## Target effective electron mass of Cd2PbS3 (Cc) via control of strain along [010] under uniaxial stress

This search determines the strain along [010] under uniaxial stress that brings the effective electron mass of Cd2PbS3 (Cc) to 0.751 mₑ, within 0.007 mₑ. Calculations use PBEsol and are performed in VASP. Runs are available only at the following settings: -3.6, -2.4, -1.2 and 0 %.

Starting at -2.4 %, the result is 0.647 mₑ. Since the value falls short of the target and a single point gives no slope, a run at -1.2 % follows. Result: 0.704 mₑ. The last two results, joined by a straight line, put the target near -0.2 %. The run is made at 0 %, the closest available setting, and gives 0.752 mₑ. The search is terminated: the tolerance is satisfied after three runs.